### Target band gap within crystals of three elements

Goal: find which of 14 crystals of three elements has a band gap of 4.9 eV, within 0.2 eV. We calculate the band gap one candidate at a time with HSE06+D3 in VASP. The table below gives the volume per atom of each candidate, taken from earlier calculations.

```
candidate	volume per atom (Å³)
Zn2Al2Se5 (P-3m1)	22.4
ScSiS3 (P-31m)	21.8
Al2TeSe (P-6m2)	28.4
Ga4Se3S (Pm)	24.4
Sb2Te2Se (R-3m)	30.4
C4S3Cl4 (P-1)	22.6
PdPt3S8 (R-3m)	19.7
BiSbS4 (Cm)	24.1
Sb2TeSe2 (R-3m)	28.7
CaCl2O4 (Ccce)	15.0
CdH6C2 (P2_1/c)	10.9
In2TeSe (Cm)	33.4
Pt3SnS8 (P-3m1)	19.9
ScSiSe3 (P-31m)	24.9
```

Among crystals of three elements, a larger volume per atom mostly goes with a smaller band gap in earlier results. We use that to guide the choice.

1. Al2TeSe goes first and gives 1.7 eV.
2. Too low, so we chose CaCl2O4, with a smaller volume per atom of 15.0 Å³. It gives 4.6 eV.
3. A straight line through the last two results puts the target at a volume per atom of about 13.6 Å³. Of those left, CdH6C2 (10.9 Å³) is closest, and it gives 4.9 eV.

CdH6C2 meets the target with 4.9 eV, after three runs.